Using Quantum ESPRESSO 7.5 and PBEsol, a series of runs was performed on Al2O3 (R3m) to locate the share of Al replaced by Ga at which its lattice parameter a equals 3.02 Å within 0.01 Å. Runs can be carried out at 0, 25, 50, 75 and 100 % and at no other settings.

The first run, at 100 %, gives 3.15 Å.

The value from the first run, taken at an end of the range, was too high. Since the search cannot go further in that direction, it proceeds to 75 %, where the value is 3.13 Å.

The last step went in the right direction but not far enough, so the next run is at 50 %, which gives 3.09 Å.

According to a straight line through the last two values, the target should be met at roughly 6 %. The run at 0 %, the nearest setting available, gives 3.02 Å.

As this lies within the tolerance around the target value, 3.02 Å, the search stops here after four runs.

The complete set of runs, in the order in which they were made, is given in the following table.

| share replaced (%) | a (Å) |
|---|---|
| 100 | 3.15 |
| 75 | 3.13 |
| 50 | 3.09 |
| 0 | 3.02 |